The task is to identify which of 15 crystals of three elements has a phonon-limited hole mobility at 300 K of 266 cm²/(V s) within 20 cm²/(V s). Candidates are calculated one after another with PBEsol, using Quantum ESPRESSO. The mobility also draws on other calculations: HSE06 bands from VASP, and GGA electron–phonon couplings from Quantum ESPRESSO. The band gap of each candidate, known from earlier calculations, is listed in the following table.

| candidate | band gap (eV) |
|---|---|
| KMgH3 (cubic perovskite) | 2.4 |
| Al2GaN3 (I-4m2) | 3.1 |
| ZnBeSe2 (R3m) | 2.2 |
| MgPbSe2 (R-3m) | 0.6 |
| Al3AsP2 (P3m1) | 1.2 |
| BPSe4 (I-4) | 0.9 |
| Zn2TeS (P-4m2) | 0.9 |
| Cd2SeS (P-4m2) | 0.7 |
| AlBAs2 (R3m) | 0.3 |
| B3BiAs2 (P3m1) | 0.2 |
| In3AsP2 (P3m1) | 0.2 |
| Ga3AlN4 (P-43m) | 2.3 |
| ScAlN2 (P4/mmm) | 0.6 |
| Sr3SbN (Pm-3m) | 0.2 |
| Zr2SN2 (P-3m1) | 0.5 |

Candidates were chosen with reference to earlier results for crystals of three elements, which show that a larger band gap mostly goes with a lower phonon-limited hole mobility at 300 K. The first candidate is KMgH3, for which a phonon-limited hole mobility at 300 K of 198 cm²/(V s) is obtained. With the result below the target, ZnBeSe2 is selected next for its smaller band gap of 2.2 eV. This yields 144 cm²/(V s). Against the expected tendency, ZnBeSe2 gives a value further from the target, so the band gap cannot be the sole criterion. Further calculations are performed. Since the value is too low, the search moves to a smaller band gap. For Al3AsP2, with 1.2 eV, 148 cm²/(V s) is obtained. A crystal with a smaller band gap is required because the result lies below the target. BPSe4, with a band gap of 0.9 eV, is calculated next and gives 271 cm²/(V s). This is within the tolerance of the target, 266 cm²/(V s), and this crystal is therefore identified as the one sought. The search ended after four runs.